I want the minimum direct gap of GaP (zinc blende) to come to 1.987 eV, within 0.007 eV, and I search for the pressure that achieves this with PBE calculations in PySCF. Before these calculations, I relaxed the crystal structures with a different method, PBEsol. For this exercise, runs are possible at 0, 0.5, 1 and 1.5 GPa only.

My first run, at 0 GPa, gives 1.842 eV.

My first run already used a setting at one end of the range, and its value came out too low. That leaves only settings on one side, so I try 0.5 GPa next. It gives 1.896 eV.

Drawing a straight line through the last two results, I expect the target near 1.34 GPa. I run the closest available setting, 1.5 GPa, and get 1.983 eV.

This meets the target of 1.987 eV within the tolerance, and the search stops.

The following table gathers the runs described above, listed in the order I ran them.

| pressure (GPa) | minimum direct gap (eV) |
|---|---|
| 0 | 1.842 |
| 0.5 | 1.896 |
| 1.5 | 1.983 |